Candidates from 9 crystals of the CsCl type that contain indium are calculated one by one with PBEsol in Quantum ESPRESSO 7.5 until one has a density of states near the Fermi level of 0.411 states/eV per atom within 0.020 states/eV per atom. Each candidate's mean atomic mass, already known, is listed in the table.

```
candidate  mean atomic mass (u)
MgIn                       69.6
InGe                       93.7
InSn                      116.8
InCo                       86.9
ZnIn                       90.1
InSb                      118.3
LiIn                       60.9
HfIn                      146.7
InF                        66.9
```

Previous results for crystals of the CsCl type that contain indium link a higher mean atomic mass mostly to a higher density of states near the Fermi level, and the choice is based on this. The first candidate, InSb, gives 0.582 states/eV per atom. Too high. The next candidate has a lower mean atomic mass: InGe, at 93.7 u, gives 0.492 states/eV per atom. A linear estimate from the last two results places the target at a mean atomic mass of about 71.6 u. The closest remaining candidate is MgIn, at 69.6 u, which gives 0.407 states/eV per atom. This crystal matches the target of 0.411 states/eV per atom within tolerance and is the one sought, found after three runs.